**Searching crystals of space group Imm2 for a given minimum direct gap**

Of 10 crystals of space group Imm2, one is sought whose minimum direct gap is 0.701 eV, within 0.040 eV. Runs use PBEsol in GPAW, one candidate after another. Crystal structures were relaxed with PBE before these calculations. The table lists the mean atomic mass of each candidate, which is already known.

```
candidate    mean atomic mass (u)
Sc2GeTe2Se2                 82.24
Al5Sb2As3                   60.32
Ga2InN3                     49.38
Al2GaAs2P                   50.75
AlGa2As2P                   57.87
Si2Sn                       58.29
Cd3TeSeS                    95.98
NaNO2                       17.25
ScSbTeS2                    71.69
Al5Sb2As2P                  55.92
```

Earlier results suggest a rule for crystals of space group Imm2. Those with a higher mean atomic mass mostly show a smaller minimum direct gap, and the next candidate is picked accordingly.

For Sc2GeTe2Se2, the first candidate, the minimum direct gap is 0.495 eV.

That is too low, so next comes a crystal with a lower mean atomic mass: Al5Sb2As3, at 60.32 u. It gives 0.747 eV.

That is too high, so next comes a crystal with a higher mean atomic mass: ScSbTeS2, at 71.69 u. It gives 0.702 eV.

This is the crystal that was looked for, so the search ends here.